We want to find the strain along [100] under uniaxial stress at which the volume per atom of Hf2Au (I4/mmm) reaches 19.710 Å³, within 0.008 Å³. We answer this with calculations using revTPSS in VASP 6.6.1. The runs are limited to -2.25, -1.5, -0.75 and 0 %.

We start at 0 %. The result is 19.813 Å³.

The result was too high, so the setting had to change. From physics, stretching a crystal usually gives it more volume. This points to -1.5 %, which gave 19.711 Å³.

This result is within the tolerance. The search took two runs in total.